### In-plane stress of Si3SnC4 (P-43m) as a function of biaxial strain in the (111) plane

At which biaxial strain in the (111) plane does the in-plane stress of Si3SnC4 (P-43m) reach -3.74 GPa, within 0.50 GPa? We answer this with calculations using PBE in GPAW. The available settings are -1, -0.5, +0.5 and +1 %. Values between them cannot be run.

We start at +1 %. The result is 4.60 GPa. At this point the result is too high. It is known that more stretching needs more tensile stress. Applying this, the next setting is -0.5 %, and the run gives -2.44 GPa.

A linear estimate from the last two runs puts the target near -0.78 %. We use the closest available setting, -1 %. It gives -4.97 GPa. Here the search stops without success. The closest result is -4.97 GPa, from -1 %. It is one of two neighbouring settings, -1 % and -0.5 %, whose results lie on either side of the target of -3.74 GPa. Neither is within the tolerance. A straight line between these two results meets the target at about -0.76 %.